r2SCAN calculations in VASP 6.6.1 are used to find the pressure at which K4PbO4 (P-1) has a lattice parameter a of 6.575 Å, to within 0.005 Å. Runs are limited to 0, 0.5, 1 and 1.5 GPa.

Run 1 at 0 GPa yields 6.585 Å.

The last result is too high, and pressure usually shortens the lattice parameters. The next run therefore uses 0.5 GPa and gives 6.562 Å. No setting meets the tolerance. The target of 6.575 Å lies between the results for 0 GPa and 0.5 GPa, two neighbouring settings, but neither is close enough. The closer one is 0 GPa, at 6.585 Å. A straight line between the two results reaches 6.575 Å at about 0.22 GPa.